At what share of Si replaced by Ge does the band gap of SiO2 (P6_3/mmc) reach 4.0 eV, to within 0.2 eV? We answer this with calculations using HSE06@PBE in GPAW 26.7.0. We start from structures that had already been relaxed with PBE. The setting cannot be varied freely here, because results can be obtained at 0, 25, 50, 75 and 100 % and at no other values.

Our first run is made at 25 %, and it gives 6.3 eV.

This is too high, and a single run does not tell us which way to go, so we make a second run at 0 %. It gives 7.1 eV.

The straight line through the two latest runs meets the target at about 97 %. Taking the nearest available setting, 100 %, we find 4.1 eV.

This falls within the tolerance, and with it the search ends after three runs in all.